## Screening crystals that contain copper by longitudinal speed of sound

The aim is to find, among 8 crystals that contain copper, a crystal whose longitudinal speed of sound comes to 3.446 km/s within 0.030 km/s. The longitudinal speed of sound of one candidate at a time is calculated with PET-MAD-S 1.6 in UPET.

For each candidate, the mean nearest-neighbour distance is already available from earlier calculations and is collected in the table that follows.

```
candidate     structure  mean nearest-neighbour distance (Å)
MgCuSe2            P3m1                               2.4391
InCuSeS              Pm                               2.3768
GaInCu2Se4        I-42m                               2.4422
Cu3AsS4           I-42m                               2.2722
CuAuSn2           P-3m1                               2.6848
CdCu2SnSe2S2       Amm2                               2.3896
CuAg2Sn          P2_1/m                               2.7447
BaCu2AsP           I4mm                               2.5647
```

For crystals that contain copper, earlier results show that the mean nearest-neighbour distance and the longitudinal speed of sound mostly move in opposite directions, with a larger mean nearest-neighbour distance usually meaning a lower longitudinal speed of sound. This pattern guided which candidates were tried.

1. The search begins with GaInCu2Se4, and the calculation gives 4.092 km/s.
2. To bring the value down, the search turns to CuAuSn2, which has a larger mean nearest-neighbour distance of 2.6848 Å. Its result is 3.460 km/s.

That result matches the target of 3.446 km/s, so this crystal is the one that was sought.